I look for a minimum direct gap of 6.01 eV, within 0.20 eV, among 9 crystals of 5 elements. The calculations are done with HSE06@PBE in GPAW, one crystal at a time. The crystal structures had been relaxed beforehand with a different method, r2SCAN. What I have to start with is the mean atomic mass of each candidate, listed below.

```
candidate              mean atomic mass (u)
CsRbPdBr5Cl (Imm2)                    84.42
CaZrHfPbO6 (F-43m)                    61.30
Mg3CdSi2Ge2N8 (P1)                    31.18
KSrCO3F (P-6m2)                       29.39
Hf4SiGeSn2O16 (P-4m2)                 54.50
MgCdGePbO6 (R3)                       51.25
CsRbSiI5Br (Imm2)                    106.76
CsKLaAgCl6 (F-43m)                    63.15
NaLaZrHfO6 (I-4)                      52.76
```

Among crystals of 5 elements, a higher mean atomic mass has mostly gone with a smaller minimum direct gap in earlier results, so I let that steer the search.

For MgCdGePbO6, the first candidate, I find 1.94 eV. Too low, then. I move to KSrCO3F, whose mean atomic mass is lower at 29.39 u, and get 5.95 eV. The crystal I was looking for is KSrCO3F, with 5.95 eV.